Finding the pressure at which TaNbV2Si4 (Pmmm) has the desired mean nearest-neighbour distance

For TaNbV2Si4 (Pmmm), the pressure is sought at which the mean nearest-neighbour distance equals 2.522 Å to within 0.002 Å. The calculations use PBEsol in VASP. Runs can be carried out at the following settings only: 0, 4, 8 and 12 GPa.

The search begins at 8 GPa, with a result of 2.511 Å.

It is known that pressure usually brings the atoms closer together. With the current value too low, this points to 4 GPa as the next setting, which gives 2.523 Å.

This agrees with the target of 2.522 Å within the tolerance. The search stops.